The target is a maximum zone-centre phonon frequency without LO shift of 368 cm⁻¹, within 4 cm⁻¹, and the candidates are 8 crystals of space group F222. Calculations with PET-OMAD-S in UPET are run for one of them at a time.

For each candidate the bulk modulus is known from earlier calculations, and the values are as follows.

| candidate | bulk modulus (GPa) |
|---|---|
| TiTaSi2Ge2 | 148.3 |
| ScTaIn2As2 | 107.6 |
| ScNbGe4 | 113.5 |
| TiVSi4 | 152.6 |
| TiNbSi2Ge2 | 140.3 |
| Sr10Si3Ge3 | 24.6 |
| TiVSi2Ge2 | 142.4 |
| TaNbSi4 | 168.8 |

We are guided by earlier results for crystals of space group F222, in which those with a higher bulk modulus mostly show a higher maximum zone-centre phonon frequency without LO shift. For ScNbGe4, the first candidate, the maximum zone-centre phonon frequency without LO shift is 311 cm⁻¹. The value falls short, so we go to TaNbSi4, whose bulk modulus of 168.8 GPa is higher. We obtain 409 cm⁻¹. Treating the last two results as lying on a straight line, we expect the target near a bulk modulus of 145.7 GPa. We take TiTaSi2Ge2, whose bulk modulus of 148.3 GPa is closest, and get 371 cm⁻¹. This is the crystal we were looking for, and the search ends here.